At which biaxial strain in the (0001) plane does the density of WMo3N4 (P-3m1) reach 10.343 g/cm³, within 0.030 g/cm³? I answer this question with PBE calculations in VASP 6.6.1. For this question, I am limited to 0, +1.5, +3 and +4.5 %.

My first run is at +1.5 %. The result is 10.565 g/cm³. My result is too high at this point. Since stretching a crystal usually lowers its density, the next setting should be +3 %. It gives 10.345 g/cm³. That meets the tolerance, and the search is complete.